The question is which of 14 crystals that contain lanthanum has a density of states near the Fermi level of 0.47 states/eV per atom, within 0.02 states/eV per atom. I calculated the density of states near the Fermi level for one candidate at a time, with PBE in CP2K 2026.2. The geometries come from an earlier relaxation with PBEsol. That is not the method behind the values here.

Each candidate's mean atomic mass is already available. I list them below.

| candidate | mean atomic mass (u) |
|---|---|
| LaFeO3 (R-3c) | 48.55 |
| La2TiNiO6 (P4/mmm) | 48.04 |
| KLaTiNbO6 (F-43m) | 41.48 |
| LaSi2 (I4_1/amd) | 65.03 |
| NaLaTa2O6 (P4/mmm) | 61.98 |
| LaH2 (fluorite) | 46.98 |
| La2InNi2 (P4/mbm) | 102.01 |
| LaPd2P2 (I4/mmm) | 82.74 |
| La2ZrNiO6 (P4/mmm) | 52.37 |
| LaScCuO4 (I4mm) | 44.49 |
| La2VAlO6 (P4/mmm) | 45.17 |
| La2VCoS6 (P4/mmm) | 58.01 |
| La2AlRuO6 (R-3) | 50.19 |
| La2AlRuO6 (Fm-3m) | 50.19 |

Among crystals that contain lanthanum, a higher mean atomic mass mostly goes with a higher density of states near the Fermi level. That is what earlier results show. It guided my choice here.

La2TiNiO6 came first. Its density of states near the Fermi level is 0.16 states/eV per atom. This falls short. LaSi2 has a higher mean atomic mass, 65.03 u, so I tried it next. It gives 0.47 states/eV per atom. So this is the crystal that meets 0.47 states/eV per atom.